We look among 15 films that contain gallium for one with an ionisation energy of 5.488 eV, within 0.040 eV. The ionisation energy is calculated with r2SCAN in VASP 6.6.1, one candidate after another. For each candidate, the mean nearest-neighbour distance is already known from earlier calculations, and we list it below.

| candidate | crystal structure | film | mean nearest-neighbour distance (Å) |
|---|---|---|---|
| Ga2In3As5(11-20) | R3m | 6.3 Å | 2.5179 |
| Al4GaAs5(010) | Cm | 6.0 Å | 2.4358 |
| Ga3As2P(010) | Imm2 | 11.8 Å | 2.3836 |
| GaIn2P3(010) | Imm2 | 12.1 Å | 2.4300 |
| AlGa2Sb2As(100) | Imm2 | 6.4 Å | 2.5594 |
| Ga2InSb3(100) | I-4m2 | 8.8 Å | 2.6844 |
| AlGa2As3(010) | Cmc2_1 | 3.5 Å | 2.3950 |
| GaAlN2(010) | Cm | 6.3 Å | 1.8381 |
| Al2GaSb2As(010) | Imm2 | 6.4 Å | 2.5443 |
| GaIn4As5(100) | I-4 | 9.5 Å | 2.6147 |
| GaAlAs2(11-20) | R3m | 4.0 Å | 2.3858 |
| GaIn2SbAs2(010) | Cm | 4.3 Å | 2.5165 |
| Al2GaInSb4(010) | Cm | 11.0 Å | 2.6753 |
| GaIn3Sb2As2(010) | Cm | 8.8 Å | 2.5939 |
| AlGa2As2P(010) | Cm | 7.9 Å | 2.3691 |

To guide the choice, we rely on earlier results for films that contain gallium: in these, a larger mean nearest-neighbour distance is mostly found together with a lower ionisation energy. The search opens with GaIn2P3(010), which gives 5.282 eV. We are below the target, so a crystal with a smaller mean nearest-neighbour distance comes next. For AlGa2As2P(010), with 2.3691 Å, the value is 5.495 eV. This value lies within the tolerance of the target, so this crystal is the one we were looking for.